The task is to find the biaxial strain in the (010) plane at which BN (Fmm2) has a density of 2.200 g/cm³, within 0.004 g/cm³. I use GFN1-xTB in tblite for the calculations. Keep in mind that the calculations cover just -1, -0.5, 0, +0.5 and +1 %. Values in between were not computed.

Starting at -0.5 %, I obtain 2.240 g/cm³. The current result is too high. I use the fact that stretching a crystal usually lowers its density to choose the side, and run +0.5 %. The result is 2.198 g/cm³. This meets the target of 2.200 g/cm³ within the tolerance, and the search stops.